At which pressure does the lattice parameter c of ZnCd2Te3 (I-4m2) reach 18.70 Å, within 0.02 Å? Calculations with PBEsol in GPAW answer this. Runs can only be done at 0, 1, 2, 3 and 4 GPa. Nothing in between is available.

The search begins at 0 GPa, with a result of 19.04 Å. So far the result is too high. It is known that pressure usually shortens the lattice parameters. This points to 2 GPa as the next setting, and it gives 18.80 Å. From a linear estimate through the last two points, the target lies near 2.8 GPa. The closest available setting, 3 GPa, yields 18.69 Å. That is close enough to the target of 18.70 Å, so the search stops here after three runs.